**Selecting from crystals of space group Pnma that contain silicon by mean nearest-neighbour distance**

Among 8 crystals of space group Pnma that contain silicon, which reaches a mean nearest-neighbour distance of 2.337 Å to within 0.008 Å? Calculations with UPET 0.3.1 at the PET-OMat-S level, one crystal at a time, decide it. Known values of the mean atomic mass for the candidates:

```
candidate,mean atomic mass (u)
Mg2SiO4,20.1
VCoSi,46.0
CoMoSi,61.0
NiSi,43.4
TaIrSi,133.8
DyRuSi,97.2
HfFeSi,87.5
RhSi,65.5
```

Following earlier results for crystals of space group Pnma that contain silicon, in which a higher mean atomic mass mostly came with a larger mean nearest-neighbour distance, the choice is made accordingly. We start with DyRuSi, which gives 2.616 Å. Since the value is too high, we pick RhSi with its lower mean atomic mass (65.5 u) and obtain 2.421 Å. A linear estimate from the last two results points to a mean atomic mass near 51.8 u, so we take VCoSi (46.0 u), the nearest remaining, and get 2.332 Å. This lies close enough to the target of 2.337 Å, which makes this crystal the answer.